Which of 12 crystals that contain silicon has a band gap of 2.396 eV, within 0.090 eV? We answer this by calculating the band gap with LDA in VASP, one candidate after the other. The crystal structures were relaxed beforehand with PBE+D3(BJ), a different method from the one used for these values. Each candidate's mean atomic mass is known in advance. The values are:

```
candidate,mean atomic mass (u)
SiSeS (P3m1),46.4
SiGe5P6 (Cm),48.1
SiSe2 (Ibam),62.0
SiSeS (Ima2),46.4
HfWSi2O8 (C2/m),45.5
SiGeP2 (Cm),40.7
HfSi2Te8C (P3m1),105.6
Si2SeS3 (Cm),38.6
SiSnTe2S2 (Pm),77.7
SiSn2O2 (I-4m2),59.5
HfTaSi2O8 (C2/m),45.3
SiS2 (Ibam),30.7
```

To choose the next candidate, the workflow relies on earlier results for crystals that contain silicon: in these, a higher mean atomic mass mostly comes with a smaller band gap.

Our first calculation, for SiGe5P6, gives a band gap of 0.205 eV. That is too low, so the next candidate has a lower mean atomic mass: SiS2, with 30.7 u. It gives 2.443 eV. This crystal therefore meets the target of 2.396 eV, and the search is complete after two runs.